The maximum zone-centre phonon frequency without LO shift of NiHg4 (Im-3m) depends on the pressure. Target: 219.3 cm⁻¹, tolerance 2.0 cm⁻¹. Each run is an r2SCAN calculation in VASP 6.6.1. The run grid is fixed at 0, 1.5, 3, 4.5 and 6 GPa. Points between these settings cannot be run.

Run 1 at 0 GPa gives 209.2 cm⁻¹.

The first run used a setting at the end of the range. Its result was too low. Only settings on one side remain. The next run uses 1.5 GPa. It gives 219.9 cm⁻¹.

That meets the target of 219.3 cm⁻¹ within the tolerance. No further runs are needed.

An exact 219.3 cm⁻¹ would fall near 1.42 GPa, interpolated between runs.